## Screening crystals that contain arsenic for a target band gap

In this protocol the band gap of 10 crystals that contain arsenic is calculated one crystal after the other with HSEsol in VASP until one of them reaches 0.4 eV within 0.1 eV. The crystal structures were taken from an earlier relaxation with PBE.

For every candidate the mean atomic mass is known in advance, and it is given in the table below.

```
candidate	structure	mean atomic mass (u)
Al5AsP4	R3m	33.37
ScAsO4	I4_1/amd	30.65
AlIn3As4	P-43m	83.89
Al2InAsP2	P3m1	50.94
GaInBiAs	P3m1	117.11
B2AsN	P-4m2	27.64
GaInSbAs	R3m	95.31
MgSiAs2	P3m1	50.56
GaInAsP	Pmm2	72.61
Hg2AsCl	P3m1	127.89
```

Earlier results for crystals that contain arsenic show that those with a higher mean atomic mass mostly have a smaller band gap, and this guides the choice of the next candidate.

1. The calculation for GaInAsP, the first candidate, yields 0.8 eV.
2. To bring the value down toward the target, a crystal with a higher mean atomic mass is chosen next: AlIn3As4, at 83.89 u, which gives 0.7 eV.
3. From the last two results on a straight line, the target lies at about 117.73 u in mean atomic mass. The run on GaInBiAs (117.11 u) gives 0.0 eV.
4. By a straight line through the last two results, the target lies near a mean atomic mass of 98.13 u. GaInSbAs comes closest among the rest (95.31 u) and gives 0.2 eV.

With the target set at 0.4 eV, the computed values and the rule behind the search indicate that the crystal sought should have a mean atomic mass somewhere between 83.89 u and 95.31 u. None of the untried candidates lies in that range, so the search ends after four runs. The result that came nearest was 0.2 eV, obtained for GaInSbAs.